Screening iron-doped crystals for a desired change in volume per atom

Calculations with PET-OMat-S in UPET 0.3.1 are made for one candidate after another, to find which of 11 iron-doped crystals has a change in volume per atom of -0.736 % within 0.100 %. Earlier calculations give the distance to the site's neighbours of each candidate, listed below.

| candidate | crystal structure | defect | mean distance to neighbours (Å) |
|---|---|---|---|
| SiSn6O8 | F-43m | Fe-doped, cell of 60 atoms | 1.893 |
| AlCu | P4/mmm | Fe-doped, +1.5% biaxial strain in the (001) plane, cell of 32 atoms | 2.717 |
| TiCo | CsCl type | Fe-doped, cell of 32 atoms | 2.568 |
| AuSn | NiAs type | Fe-doped, cell of 32 atoms | 2.754 |
| MnGa4 | Im-3m | Fe-doped, cell of 30 atoms | 2.493 |
| Co3IrSi4 | R3 | Fe-doped, cell of 32 atoms | 2.550 |
| LiMnCoO4 | Imma | Fe-doped, cell of 28 atoms | 2.007 |
| MnRh2O4 | spinel | Fe-doped, cell of 28 atoms | 2.083 |
| Zn2NiPd | Pmmm | Fe-doped, cell of 32 atoms | 2.675 |
| ZnAl6 | R-3m | Fe-doped, cell of 28 atoms | 2.760 |
| Al4CuPt | Cmme | Fe-doped, cell of 36 atoms | 3.029 |

Among iron-doped crystals, a larger distance to the site's neighbours has in earlier results mostly gone with a smaller change in volume per atom. The search makes use of this. Starting with Fe-doped MnRh2O4, the result is -0.460 %. This is too high, so a crystal with a larger distance to the site's neighbours is taken next: Fe-doped Co3IrSi4, whose distance to the site's neighbours is 2.550 Å. It gives -1.609 %. As the value is below the target, Fe-doped MnGa4 is tried next, having a smaller distance to the site's neighbours (2.493 Å). It yields -0.775 %. This crystal fulfils the requirement. No further candidates are examined.